### Matching a required effective electron mass within crystals that contain rubidium

Of 10 crystals that contain rubidium, which reaches an effective electron mass of 0.268 mₑ, within 0.020 mₑ? Calculations with r2SCAN+D3(BJ) in VASP answer this, one candidate at a time.

For each candidate, the band gap from earlier calculations is:

```
candidate	band gap (eV)
Rb2CdCl2F2 (P4/mmm)	4.1
RbSnCl3 (cubic perovskite)	0.8
RbPbCl3 (cubic perovskite)	2.3
Rb2CaH2Cl2 (P4/mmm)	4.2
RbMg2AsSe (I-4m2)	1.0
RbCa2AsSe (I-4m2)	0.7
RbN3 (P4/mmm)	4.2
RbLaO2 (R-3m)	3.9
RbCdCl3 (cubic perovskite)	2.5
RbEuCl3 (cubic perovskite)	0.5
```

Earlier results for crystals that contain rubidium show that a larger band gap mostly goes with a larger effective electron mass. This guides the choice of candidates. First candidate: RbLaO2. Its effective electron mass comes out as 0.675 mₑ. The value lies above the target, so RbMg2AsSe is chosen for its smaller band gap, 1.0 eV. It yields 0.181 mₑ. The result lies below the target, so RbPbCl3 is tried next, as its band gap is larger (2.3 eV). It gives 0.270 mₑ. This is within the tolerance, and the search stops at this crystal after three runs.